**Searching over the pressure for a wanted band gap of Si2SnO6 (C2)**

Our goal is a band gap of 5.87 eV for Si2SnO6 (C2), within 0.02 eV, and the setting we can change is the pressure. We find it by running PBE0@PBE calculations in GPAW. The atomic positions and cell shapes come from an earlier relaxation with LDA. We cannot choose any setting we like here. The only ones we can run are 0, 4, 8 and 16 GPa.

As a starting point we choose 0 GPa, and the calculation gives 6.12 eV. With 8 GPa, the next run gives 5.86 eV. We chose this setting because the first run, made at one end of the range, gave a value that was too high, which leaves only the settings on one side. Because this is within the tolerance, the search is finished after two runs.